For 14 films that contain molybdenum, the density of states near the Fermi level is computed candidate by candidate with PBE in Quantum ESPRESSO until one reaches 1.9 states/eV per atom within 0.1 states/eV per atom.

For each candidate, the mean nearest-neighbour distance is available from earlier calculations and is given in the table below.

```
candidate        crystal structure                    film  mean nearest-neighbour distance (Å)
Ta3Mo2N5(11-20)                  –  7 Å, Mo at the surface                                 2.14
HfMoP2(010)                   Imm2                   6.8 Å                                 2.50
MoGe2(101)                  I4/mmm                  12.4 Å                                 2.66
RuMo(11-20)                WC type                   8.3 Å                                 2.59
W2Mo(100)                     C2/m                   4.8 Å                                 2.69
ZrMoN2(11-20)                P-6m2                   4.5 Å                                 2.05
Zr2HfMoC4(010)                  Cm                   4.9 Å                                 2.13
WMo3(0001)                    R-3m                   5.5 Å                                 2.53
TiMo4(110)                    I4/m                  10.0 Å                                 2.61
W2MoSi5Ge(010)                  Cm                   6.9 Å                                 2.55
WMoSi4(010)                   Pmmn                  11.8 Å                                 2.56
TiMo(010)                     Cmmm                   7.0 Å                                 2.68
TaMoN2(10-10)                    –   8 Å, N at the surface                                 2.14
MoGe(10-10)                 P6/mmm                   6.2 Å                                 2.58
```

Previous results for films that contain molybdenum establish a tendency for the density of states near the Fermi level to be higher where the mean nearest-neighbour distance is larger. The search makes use of this.

For Zr2HfMoC4(010), the first candidate, the calculated density of states near the Fermi level is 0.5 states/eV per atom.

The last value lies below the target. Moving to a larger mean nearest-neighbour distance, W2Mo(100) (2.69 Å) is calculated, and 1.9 states/eV per atom is obtained.

This crystal is therefore identified as the one sought, and no further candidates are examined.